### Search among crystals that contain scandium for a target density

The question is which of 12 crystals that contain scandium has a density of 5.419 g/cm³, within 0.090 g/cm³. The density is calculated for one candidate at a time with MACE-MPA-0 in MACE. Known values of mean atomic mass for all candidates are given in the following table.

| candidate | structure | mean atomic mass (u) |
|---|---|---|
| ScPdIr | Imma | 115 |
| La2ScRuO6 | Fm-3m | 52 |
| ScTa2VO8 | Imm2 | 49 |
| ScIn5N6 | Pmm2 | 59 |
| La3ScCl4O4 | I4mm | 56 |
| YScAlN3 | Pm | 34 |
| Sc2ZnSnO6 | P-6m2 | 37 |
| Sc2Al3In3O12 | R3 | 35 |
| ScAgSe2 | I4_1/amd | 78 |
| LuScO3 | R3c | 54 |
| ScAlGa2N4 | P3m1 | 33 |
| ScNbB2 | Pmc2_1 | 40 |

Earlier results for crystals that contain scandium show that those with a higher mean atomic mass mostly have a higher density. This was used to guide the choice of candidates. The search is started with Sc2ZnSnO6. Its density is found to be 4.905 g/cm³. The value lies below the target, and a candidate with a higher mean atomic mass is taken: ScNbB2 (40 u), which gives 5.421 g/cm³. This crystal is therefore the one that was sought, and the search ends after two runs.